For K2SnI6 (P2_1/c), the share of K replaced by Rb is adjusted until the band gap comes to 1.006 eV, within 0.010 eV. The band gap is calculated with r2SCAN in GPAW. Runs are available only at 0, 25, 50, 75 and 100 %.

At 100 %, the first run gives 0.957 eV. The starting setting was the most extreme one available. Its value fell short of the target. Settings on the far side do not exist, so the search moved the other way. With 75 %, the value is 1.011 eV. The target is met at 75 %, with 1.011 eV. By interpolation, the setting for exactly 1.006 eV is about 77.3 %.